## Density of TiWSe3S (P3m1) tuned by biaxial strain in the (0001) plane

Task: find the biaxial strain in the (0001) plane at which the density of TiWSe3S (P3m1) reached 6.916 g/cm³, within 0.020 g/cm³. Calculations were run with PBE+D3(BJ) in VASP. Only the settings 0, +1, +2 and +3 % were available for runs.

First run at 0 %: 7.024 g/cm³. Since the value was too high and stretching a crystal usually lowers its density, the setting was moved to +2 %. That run gave 6.803 g/cm³. Fitting a straight line to the last two runs gave about +1.0 %. The closest setting on hand, +1 %, was run next and gave 6.911 g/cm³. This result was close enough to the target of 6.916 g/cm³, within the tolerance, and the search was finished.